Which of 8 crystals of space group Pmm2 has a band gap of 3.41 eV, within 0.10 eV? The band gap is calculated for one candidate at a time, with rSCAN in GPAW. The structures used here were obtained beforehand by relaxation with PBE. Known values of the mean atomic mass for the candidates are given in the following table.

| candidate | mean atomic mass (u) |
|---|---|
| KScSn2O6 | 41.7 |
| GaBSbAs | 69.3 |
| Ba2ZrTiO6 | 51.0 |
| InNi6Bi | 84.5 |
| In2CuAg5 | 104.1 |
| Ca2ZrTiO6 | 31.5 |
| GaInAsP | 72.6 |
| InCuAg5Sn | 104.6 |

Earlier results for crystals of space group Pmm2 show that those with a higher mean atomic mass mostly have a smaller band gap. This was used to guide the choice of candidates.

1. First, GaBSbAs is calculated, giving a band gap of 0.00 eV.
2. The last value lies below the target. Moving to a lower mean atomic mass, Ca2ZrTiO6 (31.5 u) is calculated, and 3.41 eV is obtained.

The target of 3.41 eV is matched within the tolerance by this crystal, and the search was closed after two runs.